We want to find the biaxial strain in the (100) plane at which Zn5Cd5Te8S2 (Cm) has a band gap of 0.268 eV, within 0.008 eV. To find it, we use calculations with PBEsol, carried out in VASP. Calculations are available only at the following settings: -1, 0, +1 and +2 %.

A first run at +1 % yields 0.315 eV. This lies above the target. To learn which way the value moves, we add a run at −1 %, and it gives 0.210 eV.

Taking the last two runs and joining them with a straight line, we expect the target at roughly +0.1 %. The closest available setting, 0 %, gives 0.264 eV. With this, the target of 0.268 eV is met within the tolerance, and the search is complete.

For reference, the runs described above are collected in the following table, in the order they were carried out.

| strain (%) | band gap (eV) |
|---|---|
| 1 | 0.315 |
| −1 | 0.210 |
| 0 | 0.264 |